# Screening crystals of space group I-4m2 by Young's modulus

The task is to find, among 11 crystals of space group I-4m2, a crystal with a Young's modulus of 31.31 GPa, to within 7.00 GPa. Each candidate is calculated separately with PET-OMat-S in UPET 0.3.1.

Earlier calculations provide a useful starting point. The table lists the volume per atom of every candidate.

| candidate | volume per atom (Å³) |
|---|---|
| Zn2HgS3 | 22.26 |
| ZrNiRuSi2 | 14.71 |
| Mg5Se3S2 | 25.36 |
| Mn2HgTe3 | 33.53 |
| BeCd2Te2Se | 29.32 |
| TaSi2C3 | 11.73 |
| TaGaCu4O8 | 12.14 |
| NbVBi2O8 | 15.52 |
| CsFeMoP2 | 23.05 |
| Al2InSbP2 | 25.56 |
| Al2GaSb3 | 30.17 |

For crystals of space group I-4m2, earlier results suggest a pattern. Where the volume per atom is larger, the Young's modulus is mostly lower. We let this guide the search. First in line is TaGaCu4O8. The calculated Young's modulus is 87.42 GPa. Too high. To bring the value down, we move to a larger volume per atom. The next candidate is Zn2HgS3 with 22.26 Å³, and it gives 68.74 GPa. We are above the target, so the next crystal should have a larger volume per atom. Al2InSbP2 fits, with 25.56 Å³, and gives 83.90 GPa. For Al2InSbP2 the value went the wrong way, although the rule of thumb said otherwise. The volume per atom alone does not decide the outcome, and we continue. We are above the target, so the next crystal should have a larger volume per atom. Mn2HgTe3 fits, with 33.53 Å³, and gives 32.61 GPa. This crystal meets the target of 31.31 GPa. The search took four runs.